Which of 9 crystals of space group Fd-3m has an elastic constant C44 of 7.25 GPa, within 1.00 GPa? The elastic constant C44 is calculated with PET-MAD-S 1.6 in UPET, one candidate at a time. The following table collects the formation energy of the candidates from earlier calculations.

```
candidate  formation energy (eV/atom)
Ga3Te4                        -0.2415
Al3S4                         -1.0956
SnSe2                         -0.4158
LiAl                          -0.1898
AlCd                           0.2400
TiS2                          -1.5232
Al3Te4                        -0.4432
In3Te4                        -0.4032
SnS2                          -0.5207
```

Within crystals of space group Fd-3m, the elastic constant C44 has mostly been lower where the formation energy is higher, according to earlier results. This rule, limited to crystals of space group Fd-3m, steers the choice of candidates.

The first candidate is In3Te4, with an elastic constant C44 of 16.48 GPa.

Because this is too high, we try LiAl, which has a higher formation energy (-0.1898 eV/atom), and obtain 58.57 GPa.

Contrary to the rule of thumb, LiAl takes the value further from the target. Clearly the formation energy is not the only factor, and we go on. Since the result lies above the target, we turn to a crystal with a higher formation energy. This is AlCd, at 0.2400 eV/atom, and it gives 7.21 GPa.

This crystal is the one that was looked for, so the search ends here.